Goal: find which of 10 crystals of space group Pmmm comes to a density of 8.20 g/cm³, within 0.40 g/cm³. I ran PET-OMat-S in UPET 0.3.1, one candidate after another.

The candidates, with their known mean atomic mass:

```
candidate    mean atomic mass (u)
TaCoRhRu                   110.97
CuPt3                      162.20
Mg3PtTe2Se2                 85.14
MnZnNi2                     59.43
Fe2CoPt                     91.43
Mn2FeNi12Pd                 61.03
CoCu3                       62.39
HfTi2VSi4                   54.69
CrFePt2                    124.50
FePdPt2                    138.11
```

I chose the next candidate using a trend from earlier results for crystals of space group Pmmm: where the mean atomic mass is higher, the density is mostly higher as well. First candidate: Fe2CoPt, with 11.91 g/cm³. Above the target, so I went to a lower mean atomic mass. MnZnNi2 (59.43 u) gives 8.18 g/cm³. This crystal is the match, and the search is finished after two runs.